# The ionisation energy of AlI3 (single layer) as a function of biaxial strain in its plane, with a search for a target value

At which biaxial strain in its plane does the ionisation energy of AlI3 (single layer) reach 6.64 eV, within 0.01 eV? I answer this with r2SCAN calculations in GPAW. I can give results for 0, +1, +2 and +3 % only, since these are the settings at which runs are possible.

Starting at 0 %, I get 6.49 eV. The first run uses the setting at one end of the range and gives a value that is too low. Only settings on one side remain, so +1 % comes next. It gives 6.57 eV.

From a straight line through the last two points, the target should lie at about +1.9 %. The closest setting I can use is +2 %, and it gives 6.64 eV. It meets the target of 6.64 eV within the tolerance, so I made no further runs.

All runs mentioned so far are summarized below, in the order they were done.

| strain (%) | ionisation energy (eV) |
|---|---|
| 0 | 6.49 |
| 1 | 6.57 |
| 2 | 6.64 |